### The biaxial strain in the (0001) plane at which MgZnSn2O6 (R3) reaches the wanted band gap

The aim was a band gap of 1.81 eV for MgZnSn2O6 (R3), within 0.02 eV, by adjusting the biaxial strain in the (0001) plane. All runs were PBEsol calculations in GPAW. We can run at 0, +1.2, +2.4 and +3.6 %, but not at anything in between or beyond those.

I started at 0 %, which gave 1.95 eV. The first run used a setting at one end of the range, and its result was too high. That leaves only the settings on one side, so I tried +1.2 % next, which gave 1.82 eV. That falls within the tolerance, so no further runs were needed.